The aim is to find the share of In replaced by Pd at which the net spin moment per atom of InCoCuAg (P3m1) reaches 0.380 μB, within 0.007 μB. This is determined by a series of PBEsol calculations in VASP 6.6.1. Within this study, a crystal can be evaluated at 0, 33.3, 66.7 and 100 % only.

At 100 %, the initial calculation yields 0.499 μB. The first run used the extreme setting, and the value it gave is too high. Only settings on one side of the range remain, so 66.7 % is tried next. It gives 0.402 μB.

Although the change was in the right direction, the target was not reached. Continuing to 33.3 % yields 0.384 μB. With 0.384 μB at 33.3 %, the target of 0.380 μB is met. The search required three runs.